This entry seeks the strain along [110] under uniaxial stress at which NaF (rock salt) has a lattice thermal conductivity at 300 K of 15.99 W/(m K). A deviation of 0.06 W/(m K) is accepted. The runs use PET-OMat-S+D3(BJ) in UPET. Only the settings -3, -2, -1 and 0 % are available for runs.

The first run, at 0 %, gives 15.06 W/(m K). The opening run used the extreme setting at one end. Its value lay below the target. The remaining candidates all lie on one side of it. Of these, -2 % comes next. It yields 16.29 W/(m K). The target falls between the runs at -2 % and 0 %. The next run is placed at -1 %. The result is 15.98 W/(m K). The target is met at -1 %. The value there is 15.98 W/(m K). The search used three runs. Interpolating between the runs gives about -1.03 % for exactly 15.99 W/(m K).